Which of 12 crystals of space group R3m has a bulk modulus of 180 GPa, within 3 GPa? We calculate the bulk modulus with PBE+D4 in CP2K, one candidate at a time.

The table below lists the volume per atom for every candidate, taken from earlier calculations.

```
candidate,volume per atom (Å³)
AlGaSbAs,26.06
GaBP2,15.61
InSbSe3,25.88
ZnSiN2,10.56
ZnCdSe2,25.84
Al2AsP,21.50
MgZnSe2,24.73
In2AsP,27.26
BiSbSe3,27.35
GaInTeSe,29.51
In5As4P,28.16
Al2SbAs,25.97
```

The choice of the next candidate follows a trend seen in earlier results for crystals of space group R3m: a larger volume per atom mostly comes with a lower bulk modulus.

For MgZnSe2, our first candidate, the calculation yields 53 GPa. The value lies below the target. We therefore choose GaBP2, with a smaller volume per atom of 15.61 Å³, and obtain 108 GPa. We are below the target and move to ZnSiN2, whose volume per atom of 10.56 Å³ is smaller. This gives 178 GPa. The crystal therefore satisfies the condition, and the search stops here.